**MgSnN2 (P3m1): finding the pressure that gives a chosen band gap**

For MgSnN2 (P3m1) I wanted the pressure at which the band gap reaches 1.351 eV, within 0.030 eV. I searched for it with HSE06 calculations in VASP. The structures used here had already been relaxed with PBEsol. The available settings are 0, 5, 10 and 20 GPa. No runs are possible between or beyond these values.

My first run was at 0 GPa. It gave 0.735 eV. Starting from the extreme setting gave a result below the target, so there was only one direction left to go. I moved to 10 GPa, and the result was 1.057 eV.

A linear estimate from the last two runs points to about 19.1 GPa. I used 20 GPa, the closest available setting, and it gave 1.341 eV. Since this lies within the tolerance, no further runs were needed. The search took three runs in total.

The table below lists every run described above, in the order in which I made them.

```json
[
  {"pressure (GPa)": 0, "band gap (eV)": 0.735},
  {"pressure (GPa)": 10, "band gap (eV)": 1.057},
  {"pressure (GPa)": 20, "band gap (eV)": 1.341}
]
```